Finding the pressure that gives Ru (hcp) a target density

The task is to find the pressure at which Ru (hcp) has a density of 12.205 g/cm³, to within 0.010 g/cm³. The calculations use PBE in Quantum ESPRESSO 7.5. The available settings are 0, 2, 4, 6 and 8 GPa, and no others can be used for a run.

We start at 8 GPa and obtain 12.506 g/cm³. So far the result is too high. We know that pressure raises the density, and this tells us which side to move to. The next setting is 4 GPa, and it gives 12.360 g/cm³. Fitting a straight line through the last two results gives about -0.2 GPa. The next run is at 0 GPa, as close as we can get, and it gives 12.207 g/cm³. That is within the tolerance, and the search ends here.